## Dependence of the effective hole mass of InP (zinc blende) on share of In replaced by Ga

Calculations with ABINIT at the LDA level are used to find the share of In replaced by Ga at which InP (zinc blende) has an effective hole mass of 0.148 mₑ ± 0.005 mₑ. No runs are provided outside the set 0, 25, 50, 75 and 100 %.

Starting value: 0.201 mₑ at 75 %. The value is above the target, and the direction of change is not yet known. A second run at 50 % gives 0.162 mₑ.

Continuing in the same direction, the run at 25 % gives 0.150 mₑ. That lies within the tolerance, so no further runs are made.